**A target minimum direct gap among crystals of three elements**

Here's a search through 13 crystals of three elements for a minimum direct gap of 1.90 eV (tolerance 0.20 eV). Each minimum direct gap is a PBE calculation in Quantum ESPRESSO, done one candidate at a time. The atomic positions and cells were relaxed with LDA first, and the calculations here were run on those structures. Here are the candidates with their known mean atomic mass:

| candidate | structure | mean atomic mass (u) |
|---|---|---|
| CaZnO2 | P3m1 | 34 |
| LiBeAs | P4/nmm | 30 |
| Al3InN4 | Pm-3m | 31 |
| AlGa2N3 | P3m1 | 35 |
| Li5AuCl6 | C2/m | 37 |
| ZnGeN2 | Pna2_1 | 42 |
| InAlN2 | P3m1 | 42 |
| Ga4AsP3 | Amm2 | 56 |
| ZnHgS2 | R3m | 83 |
| ZnAl2O4 | spinel | 26 |
| YAl3O6 | R3 | 27 |
| Hf4SO7 | P1 | 72 |
| Ga4SbP3 | Amm2 | 62 |

Among crystals of three elements, the earlier data show mean atomic mass and minimum direct gap mostly moving in opposite directions: a higher mean atomic mass usually means a smaller minimum direct gap. The choice of candidates follows that.

1. Starting with ZnAl2O4, the calculated minimum direct gap is 4.29 eV.
2. Too high. Moving to a higher mean atomic mass, the next candidate is Ga4AsP3 (56 u), which gives 1.41 eV.
3. Too low. Moving to a lower mean atomic mass, the next candidate is ZnGeN2 (42 u), which gives 2.01 eV.

This one meets the target of 1.90 eV, so the search ends here after three runs.